We want to find the strain along [1-100] under uniaxial stress that brings the density of states at the Fermi level of ReWSe2S2 (P-6m2) to 0.48 states/eV per atom, within 0.01 states/eV per atom. The density of states at the Fermi level is calculated with PBE+D3(BJ), using GPAW 26.7.0. Only the settings -2, -1, 0, +1 and +2 % can be used for the calculations.

At +1 %, the first calculation gives 0.45 states/eV per atom.

The value is too low, and a single run does not indicate the direction. A second run at −1 % therefore follows, and it gives 0.36 states/eV per atom.

Drawing a straight line through the last two results gives about +1.7 % for the target. The closest setting that can be run is +2 %. It gives 0.48 states/eV per atom.

The value falls within the tolerance of the target, which completes the search in three runs.